At which strain along [001] under uniaxial stress does the band gap of C (diamond) equal 3.6 eV, within 0.1 eV? The question is answered by LDA calculations in GPAW. The admissible settings for a run are limited to -3, -2, -1 and 0 %.

The initial run is made at 0 % and gives 4.2 eV. At the limit of the range the value obtained was higher than required. The search therefore moves inward to -1 %, for which the calculation gives 3.9 eV.

A linear estimate from the last two runs places the target near -2.0 %. The closest available setting is -2 %, which gives 3.6 eV. This result lies within the tolerance, and the search ended.